Using r2SCAN in the unnamed code, the maximum zone-centre phonon frequency without LO shift is calculated for candidates from 11 crystals with the antifluorite structure in turn until one lies within 10.00 cm⁻¹ of 129.78 cm⁻¹.

Earlier calculations give the volume per atom for every candidate, as shown in the following table.

```
candidate,volume per atom (Å³)
Be2Si,12.287
Zn2Si,16.601
Zn2Ge,17.659
Li2S,15.357
Pt2Si,15.407
In2Ag,24.119
Ga2Pt,17.391
In2Pt,21.887
Hf2Ni,19.679
Mg2Sn,25.757
Mg2Si,21.215
```

The candidates are crystals with the antifluorite structure. For such crystals with the antifluorite structure, earlier results link a larger volume per atom with a lower maximum zone-centre phonon frequency without LO shift in most cases. The choice relies on this link.

Starting with Zn2Ge, the result is 163.02 cm⁻¹.

To bring the value down, Hf2Ni is calculated next, with a larger volume per atom of 19.679 Å³. It yields 178.80 cm⁻¹.

Against the trend, Hf2Ni moves the result away from the target. The search continues, with volume per atom treated as a guide rather than a rule. To bring the value down, In2Pt is calculated next, with a larger volume per atom of 21.887 Å³. It yields 136.52 cm⁻¹.

This crystal is the one that was looked for, and the search ends here.